Calculations with PBEsol in VASP determine the minimum direct gap of 11 crystals of space group C2/c, one at a time, until one comes to 4.1 eV, within 0.1 eV. Earlier calculations give the mean nearest-neighbour distance for every candidate, as listed below.

```
candidate  mean nearest-neighbour distance (Å)
TiGe2O6                                  1.761
Al2O3                                    1.791
NaSi                                     2.657
TiO2                                     1.808
LiTaGeO5                                 1.829
PdP2                                     2.250
AlIn2N3                                  2.140
HfSiO4                                   1.725
Hg2P3Cl                                  2.412
TaBiO4                                   1.999
SiGeO4                                   1.654
```

Among crystals of space group C2/c, a larger mean nearest-neighbour distance has mostly gone with a smaller minimum direct gap in earlier results. The search uses this to pick the next candidate.

First, NaSi is calculated: 1.2 eV. The target lies above this value, so TaBiO4, at a smaller mean nearest-neighbour distance of 1.999 Å, is calculated next: 3.1 eV. Too low, so the search moves to a smaller mean nearest-neighbour distance. TiGe2O6, with 1.761 Å, gives 3.2 eV. With the value too low, the next candidate is SiGeO4, with a smaller mean nearest-neighbour distance (1.654 Å). It yields 4.1 eV. This is the crystal that was looked for, and the search ends.